# Search for the biaxial strain in the (100) plane that gives ReW (Cmmm) the wanted Fermi velocity

The aim is to find the biaxial strain in the (100) plane at which ReW (Cmmm) has a Fermi velocity of 7.084 ×10⁵ m/s (within 0.030 ×10⁵ m/s), using PBE calculations carried out with ABINIT. At -2, -1, 0, +1 and +2 %, and at no other setting, runs could be performed.

The first run, at 0 %, gives 6.823 ×10⁵ m/s. Because the value is too low and one point alone gives no direction, the next run is placed at -1 %. It yields 6.977 ×10⁵ m/s. From a straight line through the two most recent results, the target should be met at roughly -1.7 %. At -2 %, the nearest available setting, the result is 7.065 ×10⁵ m/s. The result meets the target of 7.084 ×10⁵ m/s within the tolerance, which ends the search.